**Tuning the volume per atom of ZrTi3O8 (Pm) by changing the share of Ti replaced by Hf**

Our goal was a volume per atom of 20.24 Å³, within 0.20 Å³, for ZrTi3O8 (Pm). The question was which share of Ti replaced by Hf gave this, and we found out by calculation with LDA in VASP. We restricted ourselves to 0, 33.3, 66.7 and 100 %, because no calculations could be carried out at any other setting.

We began with a run at 33.3 %, which gave 18.32 Å³.
We were below the target and did not yet know the direction, so we tested 0 %. The result was 17.13 Å³.
The last two runs defined a straight line, which met the target at about 87 %. We chose 100 % as the nearest setting, and it gave 20.16 Å³.
That was close enough, and the search ended here.